Our goal is a crystal with an electronic permittivity of 10.026, within 0.200, chosen from 13 crystals of space group P-3m1. The calculations use PBE in VASP 6.6.1, and we run them for one candidate at a time.

The following table gives one value per candidate: its band gap, as found in earlier calculations.

| candidate | band gap (eV) |
|---|---|
| SrMg2P2 | 1.454 |
| BaSr2TiSn2O9 | 2.546 |
| ScAlInN3 | 0.991 |
| LaYGa2O6 | 2.515 |
| LuF3 | 7.451 |
| BaSr2Ti3O9 | 1.760 |
| Li2ScAlO4 | 3.466 |
| CsTlCl2 | 3.542 |
| SrMg2N2 | 1.700 |
| YScAl2O6 | 3.819 |
| SrMg2Sb2 | 0.981 |
| SrMg2As2 | 1.342 |
| Sr2H3I | 2.067 |

Among crystals of space group P-3m1, a larger band gap mostly goes together with a lower electronic permittivity, as earlier results show. This gives us a useful hint for choosing the next candidate.

The first candidate is Sr2H3I. Its electronic permittivity comes out as 4.544. Too low, so next comes SrMg2Sb2 with a smaller band gap of 0.981 eV, giving 10.165. We can stop here: this crystal meets the target of 10.026.